I want to find the share of Pt replaced by Ag at which PtSi (Pnma) has a lattice parameter a of 5.739 Å, within 0.003 Å. For this, I run PET-MAD-S 1.6 calculations in UPET. I can run the calculations only at the following settings: 0, 6.25, 12.5 and 25 %.

My first calculation is at 25 %, with a result of 5.754 Å.
12.5 % is my second choice: the first run sat at one end of the available settings and returned a value that was too high, so the remaining options all lie on one side. The run with 12.5 % gives 5.747 Å.
The last step went the right way, but not far enough. I go on to 0 % and obtain 5.721 Å.
I estimate the target at about 8.7 % with a straight line through the previous two runs. Running at 6.25 %, the nearest setting, I obtain 5.734 Å.
No available setting meets the tolerance. The target of 5.739 Å lies between the results for 6.25 % and 12.5 %, which are neighbouring settings, but neither result is close enough. The closer of the two is 6.25 %, at 5.734 Å. A straight line between the two results reaches 5.739 Å at about 8.7 %.